At which biaxial strain in the (001) plane does Si3Ge3N8 (Pm) reach a band gap of 4.56 eV, within 0.01 eV? We answer this with HSE06@PBE calculations in GPAW. The structures had been relaxed beforehand with PBE. Only the settings -3, -2, -1 and 0 % are available for runs.

At 0 %, the first result is 4.42 eV.
Because the first run already sat at one end of the range and came out too low, the search can only move to one side. With −2 %, the result is 4.66 eV.
Linearly, the last two runs point to about −1.2 %. Running at −1 %, the nearest available, yields 4.56 eV.
This lies within the tolerance of the target, so the search ends after three runs.